### The volume per atom of Si3Ge5 (R3m) as a function of the biaxial strain in the (0001) plane

We seek the biaxial strain in the (0001) plane at which Si3Ge5 (R3m) has a volume per atom of 21.82 Å³. A deviation of 0.10 Å³ is accepted. The volume per atom is calculated with Tersoff, using LAMMPS 22 Jul 2025. Only the settings -1.5, 0, +1.5 and +3 % can be computed. Values between them are not available.

We begin at 0 %. The result is 21.60 Å³. The current value is too low. We recall that stretching a crystal usually gives it more volume. This points to +3 % as the next setting, and the calculation gives 22.64 Å³.

The results at 0 % and +3 % bracket the target. We choose +1.5 %, which lies between them. The value is 22.12 Å³. The settings 0 % and +1.5 % are neighbours, and the target of 21.82 Å³ lies between their results. Neither result is within the tolerance. The closest is 0 %, with 21.60 Å³. A straight line between the two results reaches the target at about +0.6 %.